Target: a mean nearest-neighbour distance of 2.249 Å, within 0.030 Å, among 9 crystals that contain tin. Candidates are computed one by one using SevenNet-l3i5 in SevenNet 0.13.0. The known mean atomic mass of each candidate:

| candidate | mean atomic mass (u) |
|---|---|
| Si2Ge4SnPb (Pm) | 84 |
| Si2GeSnO8 (P1) | 31 |
| Hf2GeSnO8 (Imm2) | 56 |
| ZrHfSn2O6 (P4/mmm) | 60 |
| HfSn3O8 (P-42m) | 55 |
| Ge2SnO6 (C222) | 40 |
| Si4GeSn (Imm2) | 51 |
| SiGeSn (C2/m) | 73 |
| Si2Ge3Sn (Imm2) | 65 |

The choice is guided by earlier results for crystals that contain tin: where the mean atomic mass is higher, the mean nearest-neighbour distance is mostly larger. We start with HfSn3O8, which gives 2.045 Å. Too low. Next is Si2Ge3Sn, with the higher mean atomic mass of 65 u, giving 2.461 Å. A straight line through the last two results puts the target at a mean atomic mass of about 60 u. Closest among those left is ZrHfSn2O6 (60 u), which gives 2.248 Å. That matches 2.249 Å within tolerance, and this crystal is the one looked for, found after three runs.